Screening of crystals of two elements for a prescribed maximum atomic spin moment

Objective: identify which of 9 crystals of two elements has a maximum atomic spin moment of 3.748 μB, within 0.080 μB. The maximum atomic spin moment is calculated for one candidate at a time with LDA in VASP. The geometries are those obtained from an earlier relaxation with PBE.

The density of states near the Fermi level of each candidate, known from earlier calculations, is listed below.

<table>
<tr><th>candidate</th><th>structure</th><th>DOS within 0.2 eV of the Fermi level (states/eV per atom)</th></tr>
<tr><td>CrSb2</td><td>I4/mcm</td><td>0.659</td></tr>
<tr><td>Ni5Pd3</td><td>I4/mmm</td><td>1.787</td></tr>
<tr><td>CoRh</td><td>WC type</td><td>1.404</td></tr>
<tr><td>MnGe</td><td>P2_13</td><td>0.853</td></tr>
<tr><td>V3Ga</td><td>P6_3/mmc</td><td>1.806</td></tr>
<tr><td>FeNi3</td><td>Pmmn</td><td>0.938</td></tr>
<tr><td>FeNi3</td><td>R-3m</td><td>1.339</td></tr>
<tr><td>MnAu2</td><td>I4/mmm</td><td>0.359</td></tr>
<tr><td>Fe3Si</td><td>Fm-3m</td><td>0.973</td></tr>
</table>

Among crystals of two elements, a higher density of states near the Fermi level has mostly gone with a smaller maximum atomic spin moment in earlier results. The next candidate is chosen on this basis.

For MnGe, the first crystal calculated, the maximum atomic spin moment comes out as 1.856 μB.

The value is too low. MnAu2, with its lower density of states near the Fermi level of 0.359 states/eV per atom, is calculated next and yields 3.756 μB.

The search is complete: the crystal sought has been identified after two runs.